At which share of Sn replaced by Ge does the shear modulus of Si3Sn (P3m1) reach 32.5 GPa, within 0.9 GPa? Calculations with MACE-MPA-0 in MACE 0.3.16 answer this. Only the settings 0, 33.3, 66.7 and 100 % are available for calculation.

The search opens at 66.7 % with a result of 46.4 GPa. Too high. To find the direction, we add a run at 100 % and obtain 49.7 GPa. The result moved away from the target, so we go the other way, to 0 %, which returns 32.0 GPa. That is within the tolerance, so the search stops here.